Tuning the mean nearest-neighbour distance of ZnO (zinc blende) by thickness of a film with (110) faces

We looked for the thickness of a film with (110) faces at which the mean nearest-neighbour distance of ZnO (zinc blende) comes to 1.9239 Å, allowing a tolerance of 0.0010 Å. Each run used rigid-ion Morse in LAMMPS. Bear in mind that we can only look at 4.8, 6.4, 8.1 and 9.7 Å, since those are the settings for which runs can be done here.

At 4.8 Å, the starting point, the result is 1.9089 Å.

The first run sat at one end of the available settings and its value came out too low. That leaves only the settings on one side, so the next run uses 8.1 Å, which gives 1.9242 Å.

The search is finished: the result lies within the tolerance, reached in two runs.